Runs with r2SCAN in VASP 6.6.1 determine at which pressure the density of ZrNbRu2Si2 (Pm) equals 8.08 g/cm³, within 0.01 g/cm³. The available runs cover 0, 2, 4, 6 and 8 GPa and no other settings.

The search begins at 0 GPa, with a result of 8.01 g/cm³.
The current result is too low, and pressure raises the density. The next run therefore uses 4 GPa and yields 8.15 g/cm³.
A straight line through the last two runs reaches the target at about 2.0 GPa. The nearest available setting is 2 GPa, which gives 8.08 g/cm³.
The target of 8.08 g/cm³ is met within the tolerance, so no further run is needed.